Among 11 crystals of three elements, the one with a density of 8.1 g/cm³, within 0.2 g/cm³, is sought. The density is calculated for one candidate at a time with PET-MAD-S 1.6 in UPET. For all candidates, the mean atomic mass is available beforehand. The values are listed below.

```
candidate                  mean atomic mass (u)
ZrHfC2 (P-6m2)                             73.4
KNa3Ga6 (I4mm)                             52.6
GeSn4Te5 (R-3m)                           118.5
Pb3Te2Se (P-3m1)                          159.3
BaNaF3 (cubic perovskite)                  43.5
ZrPtGe (P-43m)                            119.6
MgAl2O4 (R3m)                              20.3
CaIF (P4/nmm)                              62.0
Cd2Cu2N (P4/mmm)                           73.2
Mo4Ge3Sn (R3m)                             90.0
Sr2PH (P4/mmm)                             51.8
```

Candidates were chosen with reference to earlier results for crystals of three elements, which show that a higher mean atomic mass mostly goes with a higher density.

1. The calculation for Mo4Ge3Sn, chosen as the first candidate, gives 8.4 g/cm³.
2. This result is too high, so a crystal with a lower mean atomic mass is taken next: ZrHfC2, with a mean atomic mass of 73.4 u. It gives 9.5 g/cm³.
3. Contrary to the expected trend, the value for ZrHfC2 lies further from the target. This shows that the mean atomic mass is not the only relevant factor, and further candidates are calculated. As the value exceeds the target, a candidate with a lower mean atomic mass is chosen, namely Sr2PH (51.8 u), which yields 3.4 g/cm³.
4. Based on a straight line through the last two values, the target lies at a mean atomic mass of approximately 68.4 u. The closest candidate not yet calculated is Cd2Cu2N, at 73.2 u, and its result is 8.0 g/cm³.

This crystal is thus the one sought, and no further candidates were calculated. In total, four runs were made.